The aim is to find the strain along [0001] under uniaxial stress at which the density of CrSi2 (P6_222) reaches 5.17 g/cm³, within 0.01 g/cm³. Calculations with PBEsol in VASP are used to answer this. Runs can be performed at 0, +1, +2 and +3 %, and at no settings in between.

Starting from +3 %, the first result is 5.08 g/cm³. At this point the result is too low. It is known that stretching a crystal usually lowers its density. This points the search toward +2 %, where the value is 5.11 g/cm³. A straight line through the last two runs reaches the target at about 0.0 %. The nearest available setting is 0 %, which gives 5.17 g/cm³. The result lies within the tolerance, and the search is complete after three runs.